Target: a phonon-limited hole mobility at 300 K in the strained plane of 173.0 cm²/(V s) for AlP (zinc blende), within 5.0 cm²/(V s). To get there, the biaxial strain in the (111) plane is changed and each run is calculated in VASP with r2SCAN. Mobilities combine HSE06 bands (VASP) with GGA electron–phonon couplings (Quantum ESPRESSO). We can set up runs at -2.4, -1.6, -0.8 and 0 % and at no other setting.

Starting at −2.4 %, the calculation gives 207.2 cm²/(V s). Too high on the first run, which already used an extreme setting. The remaining choices all lie on one side. Trying −0.8 %: 170.5 cm²/(V s).

Target reached, and the search ends after two runs. Exactly 173.0 cm²/(V s) lies at about −0.909 % by interpolation between runs.